This search goes through 11 sulfur-doped crystals that contain phosphorus to find one with a substitution energy of -0.23 eV, within 0.04 eV. The substitution energy is calculated with PBE in VASP 6.6.1, one candidate at a time.

Since the distance to the site's neighbours of each candidate was calculated earlier, we can list it right away:

\begin{tabular}{lrrr}
\hline
candidate & crystal structure & defect & mean distance to neighbours (Å) \\
\hline
Ga3In3As2P4 & P3m1 & S-doped, cell of 36 atoms & 2.6303 \\
Na2Re2AsP & P4mm & S-doped, +3\% biaxial strain in the (001) plane, cell of 24 atoms & 2.4234 \\
Ga3InP4 & R3m & S-doped, cell of 32 atoms & 2.5015 \\
Zn3Sn2PbP6 & P-4m2 & S-doped, cell of 24 atoms & 2.5604 \\
Al2Ga3P5 & R3m & S-doped, cell of 30 atoms & 2.4582 \\
BaPtP & P2\_13 & S-doped, cell of 24 atoms & 2.5341 \\
B2PN & Cm & S-doped, cell of 24 atoms & 1.9438 \\
Al6Sb2As3P & Cm & S-doped, cell of 24 atoms & 2.5009 \\
Al2AsP & R3m & S-doped, cell of 28 atoms & 2.4451 \\
Al3GaSb2P2 & P-4m2 & S-doped, cell of 32 atoms & 2.4910 \\
GaP & zinc blende & S-doped, cell of 32 atoms & 2.4769 \\
\hline
\end{tabular}

For sulfur-doped crystals that contain phosphorus, earlier results show a common pattern: when the distance to the site's neighbours is larger, the substitution energy is mostly lower. Let's use that to pick candidates.

As a first try, S-doped Ga3InP4 gives 0.40 eV. The value lies above the target. A crystal with a larger distance to the site's neighbours is therefore next: S-doped Ga3In3As2P4, whose distance to the site's neighbours is 2.6303 Å. It gives -0.23 eV. That value is close enough to the target of -0.23 eV, and this crystal is the one the search was after. It took two runs.